Search among crystals that contain hafnium for a specified transverse speed of sound

The aim is to identify, among 13 crystals that contain hafnium, one whose transverse speed of sound equals 3.56 km/s within 0.07 km/s. Each candidate is calculated separately in SevenNet using SevenNet-0. The following table lists the candidates together with their mean atomic mass, which is already known.

```
candidate          mean atomic mass (u)
HfTiAsC (P4/mmm)                     78
HfGeO4 (P-42_1m)                     53
HfMoCN (I-4m2)                       75
Hf2Ti3MoN6 (Cm)                      57
SrHf2PbO6 (Amm2)                     75
Hf3AlC (Pm-3m)                      115
Hf6TaC7 (R-3m)                       95
HfTaCrN3 (Imm2)                      76
HfNbIr6 (Fm-3m)                     178
ZrHfSnS6 (P3m1)                      65
Sc4ZrHfO10 (Amm2)                    38
Zr2HfN3 (C2/m)                       67
HfSiSn2O8 (P2)                       48
```

Earlier results for crystals that contain hafnium show that those with a higher mean atomic mass mostly have a lower transverse speed of sound. This trend guides the choice of the next candidate.

For the first candidate, HfNbIr6, the calculation yields 1.77 km/s. With the value too low, HfTiAsC is chosen next for its lower mean atomic mass of 78 u. The calculation returns 3.16 km/s. A straight line through the last two results puts the target at a mean atomic mass of about 49 u. Among the remaining candidates, HfSiSn2O8 comes nearest, with 48 u, and it gives 3.43 km/s. This lies below the target. With its lower mean atomic mass of 38 u, Sc4ZrHfO10 is calculated next and gives 3.57 km/s. The result is within the tolerance, and the search ends with this crystal.